A target effective electron mass among crystals that contain chlorine

The task was to identify, among 12 crystals that contain chlorine, a crystal with an effective electron mass of 0.164 mₑ ± 0.020 mₑ. I calculated candidates one by one using LDA in the unnamed code. Earlier calculations provide the band gap for all candidates. I list them here.

```
candidate      structure  band gap (eV)
ZrPCl               P3m1          1.560
Cs2Pb2IBr2Cl3       Pmm2          1.400
CsPbBr2Cl         P4/mmm          1.209
Hg4ICl7               Pm          0.593
Cs2Pb2I3Cl3         Pmmm          1.182
Pb4ICl7               Pm          2.936
Ba4I7Cl               Pm          2.882
Ba4I5Cl3              Pm          3.330
Sr4ICl7               Pm          4.040
Ba4ICl7               Pm          3.891
Ga4Hg11P4Cl16       C2/m          2.088
Rb2TeBr3Cl3         Fmm2          1.746
```

To choose among the candidates, I rely on earlier results for crystals that contain chlorine, which show that those with a larger band gap mostly have a larger effective electron mass. Starting candidate: Cs2Pb2IBr2Cl3, result 0.250 mₑ. Since the value exceeds the target, I took Cs2Pb2I3Cl3, whose band gap is smaller at 1.182 eV. The result was 0.149 mₑ. That matches the target of 0.164 mₑ within the tolerance, so this is the crystal I was after.